Matching a target density within crystals of space group F-43m

The aim is to identify, among 12 crystals of space group F-43m, a crystal with a density of 2.07 g/cm³ within 0.30 g/cm³, calculating the density of one candidate after another with PBE in VASP. The mean atomic mass of every candidate is already known and is listed below.

```
candidate  mean atomic mass (u)
FeBr4                     75.09
LaY4F                     85.59
ScTeI4                   113.36
SiP5                      30.49
Mn3B4                     29.72
CdSb2O4                   59.99
Zr4Ag                     94.55
Sr4HfO                    90.83
MgSb4Se                   98.39
LiAl7                     24.48
Pt2Ir                    194.13
B2Bi3                    129.71
```

Within crystals of space group F-43m, previous results suggest that a higher mean atomic mass usually comes with a higher density, so the mean atomic mass serves as a guide.

The search opens with MgSb4Se, for which the result is 5.83 g/cm³. Since the result lies above the target, the next candidate should have a lower mean atomic mass. The crystal FeBr4, with 75.09 u, gives 2.12 g/cm³. The answer is therefore FeBr4, with 2.12 g/cm³, found in two runs.